A target bulk modulus among crystals that contain zinc

Which of 10 crystals that contain zinc reaches a bulk modulus of 58 GPa, within 1 GPa? We answer this with PET-OMAD-S in UPET 0.3.1, calculating one candidate at a time. Each candidate already has a mean nearest-neighbour distance from earlier calculations. The table collects these values.

```
candidate	mean nearest-neighbour distance (Å)
Zn3CdSe4 (Cm)	2.4639
Mg3ZnSi4N8 (P1)	1.8242
ZnSnSe2 (P4/mmm)	2.8020
ZnCd3Te4 (P3m1)	2.7451
ZnCd3S4 (P-43m)	2.4077
Zn2Sn2TeSe3 (P4/mmm)	2.8408
Mg2Zn3Te3Se2 (R3m)	2.5907
MgZnCd8Se10 (Pm)	2.5871
Zn4Se3O (P-43m)	2.1884
ZnHg3Se4 (P3m1)	2.5727
```

The search draws on a trend from earlier results: crystals that contain zinc with a larger mean nearest-neighbour distance mostly have a lower bulk modulus.

1. We start with ZnCd3Te4, whose bulk modulus comes out as 42 GPa.
2. Since the value is too low, we move to a smaller mean nearest-neighbour distance and calculate MgZnCd8Se10 (2.5871 Å), which yields 51 GPa.
3. A linear estimate through the last two results gives a mean nearest-neighbour distance of about 2.4642 Å for the target. Zn3CdSe4, at 2.4639 Å, comes closest among those left and yields 58 GPa.

This is the crystal the search looks for, so the search stops.